This entry documents a search among 12 crystals of four elements for a volume per atom of 20.7 Å³ (tolerance 0.5 Å³), evaluating candidates individually with MACE-MPA-0 in MACE.

For every candidate, the mean atomic mass is available in advance, as shown here.

| candidate | structure | mean atomic mass (u) |
|---|---|---|
| Ca2RuSnO6 | P4/mmm | 40 |
| SrZrRu2Si2 | P4mm | 73 |
| Ba2TiNbO6 | P4/mmm | 51 |
| Mn3Cd2Re3Ge4 | Cmmm | 103 |
| GaInSbN | P3m1 | 80 |
| InCoAgPd3 | P3m1 | 100 |
| MgCdSi2As4 | I-4 | 62 |
| Hf3Sn3P5N3 | P-6 | 78 |
| Y2TiNiO6 | P4/mmm | 38 |
| Al2Ni6BiSb | Pmm2 | 74 |
| LaMgAlO4 | Aem2 | 36 |
| Li2NbAsO6 | R3 | 28 |

In earlier results for crystals of four elements, the volume per atom was mostly larger when the mean atomic mass was higher. This tendency is used to select among the candidates.

The first calculation, for Y2TiNiO6, yields 11.6 Å³. This result is too low. A crystal with a higher mean atomic mass is therefore next. This is GaInSbN, with a mean atomic mass of 80 u. It gives 22.4 Å³. The straight line through the two most recent results reaches the target at a mean atomic mass of about 73 u. SrZrRu2Si2, whose mean atomic mass of 73 u is nearest, yields 20.4 Å³. The result is close enough to 20.7 Å³, so this is the crystal that was looked for. The search took three runs.